The task is to find, among 11 crystals of the Cu3Au type, a crystal whose Fermi velocity is 4.53 ×10⁵ m/s to within 0.30 ×10⁵ m/s. Candidates are computed one by one with LDA in SIESTA 5.4.2.

For reference, the table below lists the volume per atom of every candidate, taken from earlier calculations.

| candidate | volume per atom (Å³) |
|---|---|
| NiCu3 | 10.6 |
| Au3Pd | 16.0 |
| ZrAl3 | 16.4 |
| Ni3Si | 10.1 |
| VFe3 | 10.4 |
| CdAu3 | 16.9 |
| Mg3In | 21.4 |
| AgW3 | 15.3 |
| Cu3Pd | 11.7 |
| ZrIr3 | 14.9 |
| Al3Co | 12.9 |

For crystals of the Cu3Au type, previous results suggest that the Fermi velocity is mostly higher where the volume per atom is larger. The choice is guided by this.

For the first candidate, Ni3Si, the calculation gives 1.55 ×10⁵ m/s.

The value is below the target, so we turn to a crystal with a larger volume per atom. For Al3Co, at 12.9 Å³, the result is 5.60 ×10⁵ m/s.

The linear estimate from the last two results places the target near a volume per atom of 12.2 Å³. The closest remaining candidate is Cu3Pd, at 11.7 Å³, which yields 6.65 ×10⁵ m/s.

Contrary to the rule of thumb, Cu3Pd takes us further from the target. The volume per atom is clearly not the only factor, and the search goes on. To bring the value down, we pick VFe3, whose volume per atom of 10.4 Å³ is smaller. This yields 3.50 ×10⁵ m/s.

Fitting a straight line to the last two results gives a volume per atom of about 10.8 Å³ for the target. The best match left is NiCu3, with 10.6 Å³, and it gives 4.52 ×10⁵ m/s.

That matches 4.53 ×10⁵ m/s within the tolerance, so this crystal is the one sought, found after five runs.